This memo sets out a search among 16 crystals of space group P6/mmm for a volume per atom of 14.24 Å³ within 0.70 Å³, calculating one candidate at a time with PBEsol in the unnamed plane-wave code.

Each candidate's mean atomic mass is known in advance, as shown here.

| candidate | mean atomic mass (u) |
|---|---|
| LaCo5 | 72 |
| S | 32 |
| TiB2 | 23 |
| Be | 9 |
| Ge | 73 |
| Sb | 122 |
| Os | 190 |
| YN2 | 39 |
| Te | 128 |
| Al2Cu | 39 |
| Cd | 112 |
| Cu | 64 |
| NbB2 | 38 |
| MgMn6Sn6 | 82 |
| YRu3Si2 | 75 |
| Nb | 93 |

The selection draws on earlier results for crystals of space group P6/mmm, in which a higher mean atomic mass has mostly been accompanied by a larger volume per atom.

The first candidate is Be, with a volume per atom of 7.99 Å³. The value falls short of the target. We therefore moved to Cu, whose mean atomic mass is higher at 64 u, and obtained 11.52 Å³. The straight line through the two latest results meets the target at a mean atomic mass of about 106 u. Among the remaining crystals Cd, with 112 u, is closest, and its result is 21.59 Å³. The last two results, joined by a straight line, point to a mean atomic mass of about 77 u. YRu3Si2, with 75 u, is the closest remaining candidate and gives 15.72 Å³. From the last two results, a linear estimate puts the target at a mean atomic mass of roughly 66 u. Among those left, LaCo5 is nearest with 72 u. It yielded 13.80 Å³. This crystal fits the target, and the search stops here.